I ask at which share of Ag replaced by Cu the volume per atom of AgBr (rock salt) reaches 21.9 Å³, within 0.2 Å³, and answer it with PET-OMAD-S calculations in UPET. Calculations can be done at 0, 25, 50, 75 and 100 % and at no other settings.

I start at 100 % and obtain 18.2 Å³. The first run used a setting at one end of the available range, and its result was too low. Only the settings on one side of it are left, so I run 75 % next. It gives 19.6 Å³.

Drawing a straight line through the two latest results, I expect the target at roughly 34 %. The nearest setting I can use is 25 %. It gives 21.9 Å³. The result falls inside the tolerance, and I stop the search at this point.

For reference, here are all the runs described so far, in the order they were made.

| share replaced (%) | volume per atom (Å³) |
|---|---|
| 100 | 18.2 |
| 75 | 19.6 |
| 25 | 21.9 |